I looked for the strain along [001] under uniaxial stress at which the mean nearest-neighbour distance of TiSi (Pnma) reaches 2.4854 Å, within 0.0004 Å, by calculating it with r2SCAN in the unnamed plane-wave code. Only 0, +1, +2 and +3 % can be used as settings.

I started at 0 %, which gives 2.4760 Å.

At this point the result was too low. It is known that stretching a crystal usually moves its atoms apart, so the next run used +1 % and gave 2.4831 Å.

That moved the result toward the target without reaching it, so the next run was further along, at +2 %. It yields 2.4841 Å.

A linear estimate from the last two points gives about +3.3 %, so I chose the nearest available setting, +3 %. This yields 2.4852 Å.

That is close enough to the target of 2.4854 Å, and no further runs were needed.